The question was at which biaxial strain in the (0001) plane the maximum zone-centre phonon frequency without LO shift of C (R-3m) reaches 1373.63 cm⁻¹, to within 10.00 cm⁻¹. I've tried to answer it with GFN1-xTB calculations in tblite 0.8.0. The calculations can only be run at -2, -1, 0, +1 and +2 %.

To begin with I did a run at 0 % and got 1499.50 cm⁻¹.

That is above the target. To see which way the value moves, a second run was needed, and at +2 % it gave 1376.28 cm⁻¹. That falls within the tolerance, so no further runs were needed.